This entry finds the strain along [0001] under uniaxial stress at which the birefringence of SiC (R3m) reaches 0.0856, within 0.0030. Calculations with PBEsol in the unnamed code supply each value. Only the settings -2, -1, 0, +1 and +2 % are available for this search.

The first run, at 0 %, gives 0.0543.

The value is too low, and a single run gives no direction, so the next run uses +1 %. It yields 0.0693.

A straight line through the last two runs reaches the target at about +2.1 %. The nearest available setting is +2 %, and it gives 0.0855.

This result is close enough to 0.0856, and the search ends after three runs.

The following table gives all runs in the order in which they were made.

| strain (%) | birefringence, extraordinary less ordinary index |
|---|---|
| 0 | 0.0543 |
| 1 | 0.0693 |
| 2 | 0.0855 |